# Surface energy of films with (110) faces that contain antimony: search for a target value

Among 13 films with (110) faces that contain antimony, one with a surface energy of 0.676 J/m², to within 0.060 J/m², is sought. Each candidate is calculated in turn with PET-OMat-S in UPET.

The following values of mean nearest-neighbour distance come from earlier calculations on the candidates.

| candidate | crystal structure | film | mean nearest-neighbour distance (Å) |
|---|---|---|---|
| CdAuSb(110) | half-Heusler | 4.7 Å | 2.77 |
| GeSnSb2(110) | I-42d | 5.7 Å | 2.75 |
| YSb(110) | rock salt | 6.5 Å | 3.05 |
| TiCoSb(110) | half-Heusler | 6.2 Å | 2.46 |
| LaGaSb2(110) | C222_1 | 8.5 Å | 2.88 |
| ScNiSb(110) | half-Heusler | 6.4 Å | 2.56 |
| CoOsSb4(110) | P2/m | 11.3 Å | 2.53 |
| TaFeSb(110) | half-Heusler | 8.3 Å | 2.47 |
| IrSbS(110) | Pmn2_1 | 12.1 Å | 2.44 |
| MgCuSb(110) | half-Heusler | 4.4 Å | 2.57 |
| MnNi2Sb(110) | Heusler | 6.3 Å | 2.55 |
| LaSb2(110) | Cmce | 6.6 Å | 3.06 |
| NbFeSb(110) | half-Heusler | 6.2 Å | 2.52 |

Earlier data on films with (110) faces that contain antimony show that the surface energy is mostly lower where the mean nearest-neighbour distance is larger. This holds for films with (110) faces that contain antimony and directs the search.

The first candidate is YSb(110), with a surface energy of 1.059 J/m².

Too high, so the search moves to a larger mean nearest-neighbour distance. LaSb2(110), with 3.06 Å, gives 0.626 J/m².

This is the crystal sought. The search took two runs.